The question here is at which strain along [001] under uniaxial stress the band gap of GeSnO4 (Cmmm) reaches 0.603 eV, within 0.010 eV. It is answered with PBE calculations in Quantum ESPRESSO 7.5. For this question the available runs cover 0, +1, +2 and +3 % only.

The first run, at 0 %, gives 0.680 eV. Too high at the extreme setting, so the next run moves inward. At +2 % the result is 0.536 eV. A linear estimate from the last two results puts the target near +1.1 %, so the next run is at +1 %, the closest setting available, and gives 0.606 eV. This meets the target of 0.603 eV within the tolerance, and the search is complete.